## Strain normal to the plane of AlCu2Ag2 (Immm) as a function of biaxial strain in the (100) plane

For AlCu2Ag2 (Immm), the biaxial strain in the (100) plane is sought that gives a strain normal to the plane of −1.730 % to within 0.200 %. Each setting is evaluated with PBE in VASP. Because the runs were restricted to -2.4, -1.2, +1.2 and +2.4 %, intermediate settings are not considered here.

A first calculation is made at +2.4 % and gives −2.395 %.

As the result is too low and a crystal that is stretched in a plane usually gets thinner across it, the search moves to −1.2 %. That run gives 1.429 %.

The target lies between the results at −1.2 % and +2.4 %, so the next run is made at +1.2 %, between the two. It gives −1.296 %.

The target −1.730 % falls between the results for +1.2 % and +2.4 %, which are adjacent settings. Both miss the tolerance. Closest: +1.2 %, at −1.296 %. A straight line between the two results crosses the target near +1.7 %.